Which of 11 crystals of four elements has a formation energy of −0.4963 eV/atom, to within 0.0400 eV/atom? To answer this, the formation energy is calculated candidate by candidate with PBE+D3(BJ), using VASP. Already available for every candidate is the mean atomic mass, listed in the following table.

\begin{tabular}{lrr}
\hline
candidate & structure & mean atomic mass (u) \\
\hline
Ga6Te2Se3S & P321 & 79 \\
ZrHf3Se2S6 & Cm & 81 \\
Hf2TiSe2S4 & P-3m1 & 77 \\
W2Mo2SeS7 & P3m1 & 72 \\
GaIn5Se5S & Cm & 89 \\
W3MoSeS7 & P3m1 & 79 \\
TiMo3Se3S5 & P3m1 & 61 \\
WMo2SnSe8 & P-6m2 & 94 \\
Ca3Ga2Cl2O5 & I4/mmm & 34 \\
ZrHfSn2S8 & P3m1 & 64 \\
Nb2W2Se5S3 & Pm & 87 \\
\hline
\end{tabular}

In earlier results for crystals of four elements, those with a higher mean atomic mass have mostly shown a higher formation energy too, and the selection of candidates relies on this.

The first candidate is TiMo3Se3S5, for which the formation energy comes out as −0.9384 eV/atom.

To raise the value toward the target, a crystal with a higher mean atomic mass is chosen next: Hf2TiSe2S4, at 77 u, which gives −1.4504 eV/atom.

The result for Hf2TiSe2S4 moved away from the target, contrary to the rule of thumb, so the mean atomic mass is evidently not the only factor. The search continues nonetheless. Since the result lies below the target, we turn to a crystal with a higher mean atomic mass, namely GaIn5Se5S at 89 u. It gives −0.4992 eV/atom.

This lies within the tolerance around the target of −0.4963 eV/atom, so this crystal is the one sought, found after three runs.